We run VASP with rev-vdW-DF2 at several values of the pressure until the density of SnS2 (P6_3mc) lies within 0.040 g/cm³ of 4.633 g/cm³. The setup permits runs at 0, 2, 4, 6 and 8 GPa. No intermediate or further settings enter the calculation.

We start at 0 GPa and obtain 4.386 g/cm³.
So far the value is too low. We know that pressure raises the density. The next run therefore uses 4 GPa and returns 4.827 g/cm³.
A linear estimate from the last two runs places the target near 2.2 GPa. We run at 2 GPa, the closest setting available, and obtain 4.644 g/cm³.
This lies within the tolerance, and the search ends after three runs.